## The share of In replaced by Al required for a target density of GaIn3P4 (P-43m)

For GaIn3P4 (P-43m), the share of In replaced by Al is sought at which the density comes to 4.0 g/cm³ within 0.1 g/cm³. The runs use PBE+D3 in SIESTA. Calculations are available only at the following settings: 0, 33.3, 66.7 and 100 %.

At 100 %, the first run yields 2.7 g/cm³. A value that is too low at an extreme setting leaves one direction open. The search moves to 33.3 %, which gives 4.0 g/cm³. The result meets the target of 4.0 g/cm³ within the tolerance, so no further run is needed. The search took two runs.